### Search over thickness of a film with (11-20) faces for a specified ionisation energy of KSrCO3F (P-6m2)

We require the thickness of a film with (11-20) faces that brings the ionisation energy of KSrCO3F (P-6m2) to 5.504 eV (tolerance 0.010 eV). Runs were made with the unnamed code at the r2SCAN level. Only the settings 5.2, 7.8, 10.5 and 13.1 Å are available for calculation.

At 13.1 Å the result is 5.736 eV.
Because the first setting was at the edge of the range and its value was too high, the remaining settings all lie in one direction. 10.5 Å follows and returns 5.707 eV.
Moving the right way, but not far enough: the search continued to 7.8 Å, giving 5.668 eV.
That was in the right direction but short of the target. Going further, to 5.2 Å, gives 5.501 eV.
5.2 Å gives 5.501 eV, which satisfies the target. In total, four runs were needed.